### Finding a target shear modulus among crystals of 5 elements

Which of 13 crystals of 5 elements has a shear modulus of 24.47 GPa, within 3.00 GPa? We calculate the shear modulus with MACE-MPA-0+D3(BJ) in MACE, one candidate at a time. The next table collects the formation energy for each candidate, as found in earlier calculations.

| candidate | structure | formation energy (eV/atom) |
|---|---|---|
| AlIn7Te2Se3S3 | P3m1 | −0.48 |
| LiScNbAlO6 | Pm | −2.98 |
| Al3Ga3SbAs3P2 | P31m | −0.37 |
| Al3In3Sb2As2P2 | Cm | −0.23 |
| Zn2AlGa2InO8 | C2/m | −2.10 |
| ZrHfSiGeO8 | I-4m2 | −3.08 |
| YAl2Ga2InN6 | P1 | −1.00 |
| Zn5CdTeSeS4 | Cm | −0.71 |
| LaScAlBiO6 | R3 | −3.06 |
| GaIn3Te2SeS | Cm | −0.40 |
| LiTaNbAgO6 | R3 | −2.41 |
| In3Sb3Te5SeS3 | Cm | −0.31 |
| BaSrZrSnO6 | P4/mmm | −2.96 |

Among crystals of 5 elements, a higher formation energy mostly goes with a lower shear modulus, according to earlier results. This guides our next pick.

1. First we calculate Zn2AlGa2InO8, which gives a shear modulus of 73.65 GPa.
2. The value is too high. Next comes Al3In3Sb2As2P2, whose formation energy of −0.23 eV/atom is higher, and it gives 26.46 GPa.

The result lies within the tolerance of the target, which makes this the crystal we seek.